## Selecting from crystals of four elements by formation energy

Using the unnamed code with r2SCAN, we screen 11 crystals of four elements one by one for a formation energy of -2.936 eV/atom within 0.100 eV/atom. The volume per atom of each candidate is known from earlier calculations, as listed below.

```
candidate,volume per atom (Å³)
LaCdNiSi (Cmmm),20.498
Sc2AlBiO6 (P-6m2),12.876
ZrHfSi2O8 (C222),11.314
SiGeN2O (Cc),12.815
SrZr2SnO6 (P4/mmm),14.269
TaCu5RhMo (Amm2),13.179
BaCe2SnO6 (R3),17.330
Ba2BiSbO6 (R-3),15.717
AlGa3Sb3P (Pmm2),26.595
BaSrTi2O6 (R3m),12.489
LaY3Al4O12 (Im-3m),10.200
```

For crystals of four elements, earlier results link a larger volume per atom mostly to a higher formation energy. This guides the selection. First, LaCdNiSi is calculated: -0.518 eV/atom. The result exceeds the target. Next is BaSrTi2O6, with a smaller volume per atom of 12.489 Å³, which yields -3.426 eV/atom. A straight line through the last two results puts the target at a volume per atom of about 13.839 Å³. Of the remaining candidates, SrZr2SnO6 (14.269 Å³) comes nearest and gives -3.007 eV/atom. This crystal fulfils the requirement, and the search is complete after three runs.